Which of 12 crystals that contain indium has a band gap of 1.904 eV, to within 0.100 eV? The band gap is calculated for one candidate at a time, with HSE06@PBE in GPAW. The crystal structures had been relaxed with PBEsol before these calculations were carried out. We already know the mean atomic mass of all the candidates. The values are listed below.

```
candidate	mean atomic mass (u)
In2B3N5 (Imm2)	33
Sr2In2O5 (Ima2)	54
AlInAs2 (P3m1)	73
In4GeO8 (C2/m)	51
AlGa2InO6 (Pm)	38
InAg6AuS4 (R-3)	91
GaIn2Sb3N6 (Cm)	62
Al2GaInSb4 (Pm)	91
YAl3In2N6 (Cm)	40
In2C3N6 (R-3c)	32
ZnInPS (R3m)	61
Al5InN6 (R3)	28
```

Among crystals that contain indium, a higher mean atomic mass has mostly gone with a smaller band gap in earlier results. This helps us decide which candidate to try. The search begins with Al5InN6, for which the result is 4.199 eV. To bring the value down, we pick a crystal with a higher mean atomic mass: AlInAs2, at 73 u. This gives 1.186 eV. A straight line through the last two results puts the target at a mean atomic mass of about 62 u. Of the remaining candidates, GaIn2Sb3N6 comes nearest (62 u), and it gives 1.460 eV. A linear estimate from the last two results suggests a mean atomic mass of about 44 u. Among those left, YAl3In2N6 is nearest, with 40 u. Its result is 2.596 eV. The last two results, joined by a straight line, point to a mean atomic mass near 53 u. We therefore try Sr2In2O5 (54 u), the nearest remaining candidate, and obtain 2.331 eV. This is too high, so the next candidate should have a higher mean atomic mass: ZnInPS, with 61 u. It gives 1.554 eV. After six runs, the search stops without a match. Judging by the results so far and the rule that guided the search, the crystal we want should have a mean atomic mass between 54 u and 61 u, but none of the untried candidates falls in that range. The closest result was that of ZnInPS, at 1.554 eV.